**Setting the lattice parameter c of VMoGe4 (Cmme) by share of Ge replaced by Si**

For VMoGe4 (Cmme), the share of Ge replaced by Si is varied until the lattice parameter c equals 8.97 Å within 0.02 Å. Each run is a BEEF-vdW calculation in VASP 6.6.1. The accessible settings are limited to 0, 25, 50, 87.5 and 100 %.

Starting at 87.5 %, the calculation gives 9.02 Å. With the value too high and no direction yet known, the next setting is 100 %. Result: 8.96 Å. The result meets the target of 8.97 Å within tolerance. The search ends after two runs.